Which of 13 crystals of space group P4/mmm has an elastic constant C44 of 121.15 GPa, within 5.00 GPa? I calculated the elastic constant C44 for one candidate at a time, using PET-OMat-S in UPET. Earlier calculations already give the volume per atom of every candidate. They are listed below.

| candidate | volume per atom (Å³) |
|---|---|
| HfTa3C4 | 11.508 |
| NbRu | 16.102 |
| NbCo2Ru | 13.047 |
| HfFePd6 | 15.417 |
| Al3RhIr2 | 13.627 |
| Fe4Ni2PdPt | 12.562 |
| Ta2VMo3 | 16.098 |
| La6AlSb | 31.185 |
| FeCo2SnB | 11.618 |
| Nb5Cr4W | 15.417 |
| MgHgS2 | 20.012 |
| YAlAs2 | 22.645 |
| VCrN2 | 8.757 |

In earlier results for crystals of space group P4/mmm, the elastic constant C44 was mostly lower where the volume per atom was larger. I took this as the guide for the search. The search begins with YAlAs2, whose elastic constant C44 is 21.43 GPa. Since the value is too low, the next choice is HfTa3C4, whose volume per atom is smaller at 11.508 Å³. The result is 153.91 GPa. The last two results give a linear estimate of about 14.262 Å³ for the volume per atom. Among the remaining candidates, Al3RhIr2 is nearest at 13.627 Å³. It gives 119.85 GPa. This is the crystal in question. The search is finished after three runs.